Here is the search for a minimum direct gap of 2.340 eV, within 0.200 eV, among 13 crystals of space group C2/c. The minimum direct gap was calculated for one candidate at a time, with HSE06@PBE in GPAW 26.7.0. For the geometries, I used structures that had been relaxed with PBE beforehand. We already have the mean atomic mass for all of them, as listed here.

| candidate | mean atomic mass (u) |
|---|---|
| Mg3Al2N4 | 20.32 |
| NaLiSi2 | 21.52 |
| LiAuO2 | 58.98 |
| ZnP2O6 | 24.81 |
| InAuS3 | 81.59 |
| Si2Ge | 42.93 |
| YNbO4 | 40.97 |
| Zn3As2O8 | 36.46 |
| NaLiC2 | 13.49 |
| K3GaP2 | 41.49 |
| Na4B2O5 | 17.60 |
| NaLiGe2 | 43.80 |
| Cd2P3Cl | 58.87 |

Past results for crystals of space group C2/c show the mean atomic mass and minimum direct gap moving in opposite directions for the most part, with a higher mean atomic mass generally meaning a smaller minimum direct gap. That shaped the order of the search. The search began with Zn3As2O8, giving 4.174 eV. Since the result is above the target, I picked Cd2P3Cl, whose mean atomic mass is higher, at 58.87 u. It came out at 2.235 eV. So this is the crystal in question, and the search ended after two runs.